### Finding the biaxial strain in its plane that gives GeSe (single layer) a wanted minimum direct gap

Calculations with r2SCAN in GPAW are used to determine the biaxial strain in its plane at which the minimum direct gap of GeSe (single layer) comes to 2.792 eV, within a tolerance of 0.005 eV. Runs can be made at -1, -0.5, 0, +0.5 and +1 %, but not at values in between or beyond these.

At 0 %, the initial run gives a value of 2.818 eV. So far the value is above the target. To learn which way to go, we make a second run at +0.5 %, and it returns 2.793 eV. With this result inside the tolerance, the search stops, having taken two runs in total.